This section records a search for the strain along [0001] under uniaxial stress that brings the uniaxial stress of GaIn4As4P (R3m) to 1.20 GPa, with a tolerance of 0.20 GPa. All runs use PBEsol in VASP 6.6.1. Calculations are available only at the following settings: -2.4, -1.2, +1.2 and +2.4 %.

The first run, at +2.4 %, gives 2.32 GPa. It is known that more stretching needs more tensile stress. With the current value too high, the next run therefore uses +1.2 % and returns 1.18 GPa. That is close enough to 1.20 GPa, and no further runs are made. In total two runs were needed.